**Finding the share of Si replaced by Al that gives TiSi2 (Cmcm) a chosen density**

Here the density of TiSi2 (Cmcm) should come out at 3.81 g/cm³, within 0.02 g/cm³. The unknown is the share of Si replaced by Al. We search for it with r2SCAN runs in the unnamed plane-wave code. The available settings are 0, 37.5, 50, 75 and 100 %. No others can be run.

To begin, we take 100 %. This yields 3.53 g/cm³.

The first setting was the outermost one available. Its value was too low. So the remaining choices all lie on one side. We try 50 % next and obtain 3.81 g/cm³. The result falls within the tolerance. No further runs are needed.